Among 14 crystals of two elements, which one has a Debye temperature of 203.6 K, within 10.0 K? PET-OMat-S calculations in UPET 0.3.1 are run for one candidate at a time. Earlier calculations give the mean nearest-neighbour distance of each candidate:

\begin{tabular}{lr}
\hline
candidate & mean nearest-neighbour distance (Å) \\
\hline
CaCd (CsCl type) & 3.335 \\
Li3Cu (Cu3Au type) & 2.771 \\
Si3Sn5 (P-43m) & 2.676 \\
ZnO (P4\_2/mnm) & 1.971 \\
NiAg3 (Cu3Au type) & 2.826 \\
La2Mg17 (R-3m) & 3.049 \\
WN (WC type) & 2.208 \\
Gd2O3 (P-4m2) & 2.315 \\
ScGa3 (Cu3Au type) & 2.916 \\
Cu3Rh (Cmmm) & 2.591 \\
WO3 (ReO3 type) & 1.929 \\
W5Mo2 (C2/m) & 2.750 \\
ThCu2 (P6/mmm) & 2.706 \\
CoAg (P4/nmm) & 2.565 \\
\hline
\end{tabular}

For crystals of two elements, earlier results indicate that the Debye temperature is mostly lower where the mean nearest-neighbour distance is larger. The search uses this to decide which candidate to try. La2Mg17 is calculated first. It gives 357.8 K. This is too high. The next candidate is CaCd, whose mean nearest-neighbour distance is larger, at 3.335 Å. It gives 203.7 K. That matches 203.6 K. Search done after two runs.